## Searching sheets that contain indium for a wanted band gap

Which of 13 sheets that contain indium has a band gap of 1.0 eV, within 0.1 eV? To find out, we calculate the band gap with LDA in SIESTA, one candidate at a time. We begin with what earlier calculations tell us: the mean nearest-neighbour distance of every candidate, shown in the table below.

```
candidate                           form  mean nearest-neighbour distance (Å)
GaInTe2                     single layer                               2.6630
InF                         single layer                               2.3133
ScInSe3                     single layer                               2.6423
InSbTe3                     single layer                               2.9540
Ga2In6Se3S5                 single layer                               2.4668
In2Te5                      single layer                               2.8072
InTe          parallel, Te over a hollow                               2.7849
TaInPBr                     single layer                               2.5282
InSb3Te3Se3                 single layer                               2.8372
InS                             2 layers                               2.5154
InSe                        single layer                               2.6363
GaIn3SeS3                   single layer                               2.4587
Ga3In3Te2Se4                single layer                               2.5405
```

Our choice was guided by earlier results for sheets that contain indium, which show that those with a larger mean nearest-neighbour distance mostly have a smaller band gap. The calculation for Ga3In3Te2Se4, the first candidate, gives 1.6 eV. That is too high. The next candidate should have a larger mean nearest-neighbour distance, so we choose GaInTe2, with 2.6630 Å, and obtain 1.5 eV. This is too high, so we next take a crystal with a larger mean nearest-neighbour distance: In2Te5, whose mean nearest-neighbour distance is 2.8072 Å. It gives 1.1 eV. This crystal fulfils the target of 1.0 eV. It is the one we were looking for, found after three runs.